Sought: the pressure at which Ga2TeSe (R3m) has a lattice parameter c of 22.76 Å, within 0.10 Å. Calculations with PBE+D3(BJ) in GPAW. Of all settings, only 0, 2, 4 and 8 GPa can be used for runs.

Run 1 at 0 GPa: 24.30 Å. The value so far is too high. Since pressure usually shortens the lattice parameters, the next setting is 4 GPa, which gives 23.09 Å. Correct direction but too small a step. Run at 8 GPa gives 22.57 Å. Search ended without a match. Results for the adjacent settings 4 GPa and 8 GPa enclose 22.76 Å but are outside tolerance. 8 GPa comes closest with 22.57 Å, and a straight line between the two crosses the target near 6.5 GPa.

The runs described above, in order:

```json
[
  {"pressure (GPa)": 0, "c (Å)": 24.30},
  {"pressure (GPa)": 4, "c (Å)": 23.09},
  {"pressure (GPa)": 8, "c (Å)": 22.57}
]
```